### Finding the pressure that gives Hf2TiO6 (Immm) a prescribed density

Calculations with PBEsol in the unnamed code are used to determine the pressure at which the density of Hf2TiO6 (Immm) equals 9.27 g/cm³, within 0.03 g/cm³. Calculations can be carried out at the following settings only: 0, 2, 4 and 8 GPa.

First, the calculation is carried out at 0 GPa. The result is 9.08 g/cm³. It is known that pressure raises the density. With the current value too low, the setting is therefore moved to 2 GPa, and 9.15 g/cm³ is obtained. A straight-line estimate from the last two runs gives approximately 5.4 GPa. The nearest possible setting, 4 GPa, is taken, and a value of 9.21 g/cm³ results. The target has been approached but not reached. Continuing in the same direction, 8 GPa is chosen, and 9.34 g/cm³ is obtained. No setting meets the tolerance. The neighbouring settings 4 GPa and 8 GPa give results on either side of 9.27 g/cm³, and the nearer of them, from 4 GPa, is 9.21 g/cm³. Linear interpolation between the two places the target at about 5.8 GPa.